Shear modulus among crystals that contain strontium

Among 10 crystals that contain strontium, a crystal with a shear modulus within 3.0 GPa of 27.4 GPa is sought. Each candidate is calculated in turn with SevenNet-0, using SevenNet. The following table gives each candidate with its volume per atom, taken from earlier calculations.

```json
[
  {"candidate": "SrCa6Ge", "structure": "P4/mmm", "volume per atom (Å³)": 37.116},
  {"candidate": "SrMnAgAs2", "structure": "I-4m2", "volume per atom (Å³)": 22.822},
  {"candidate": "SrLa3Bi2", "structure": "Immm", "volume per atom (Å³)": 35.609},
  {"candidate": "Sr3LaBi2", "structure": "Immm", "volume per atom (Å³)": 39.205},
  {"candidate": "SrCaIr3O8", "structure": "R3m", "volume per atom (Å³)": 13.891},
  {"candidate": "Sr2TiTaO6", "structure": "Fm-3m", "volume per atom (Å³)": 12.922},
  {"candidate": "BaSrZrNbO6", "structure": "P4mm", "volume per atom (Å³)": 14.582},
  {"candidate": "SrRu2PbO6", "structure": "P4/mmm", "volume per atom (Å³)": 12.712},
  {"candidate": "SrCaCo8Sn4", "structure": "I422", "volume per atom (Å³)": 16.986},
  {"candidate": "BaSrCuWO6", "structure": "I-4", "volume per atom (Å³)": 13.577}
]
```

The choice is guided by earlier results for crystals that contain strontium, in which a larger volume per atom mostly coincides with a lower shear modulus.

Starting with SrLa3Bi2, the result is 8.6 GPa. The result falls short of the target. The next candidate therefore has a smaller volume per atom: SrCaCo8Sn4 (16.986 Å³), which gives 20.0 GPa. Being below the target, this calls for a smaller volume per atom. SrCaIr3O8, at 13.891 Å³, gives 26.7 GPa. With a result inside the tolerance, this is the crystal sought, found after three runs.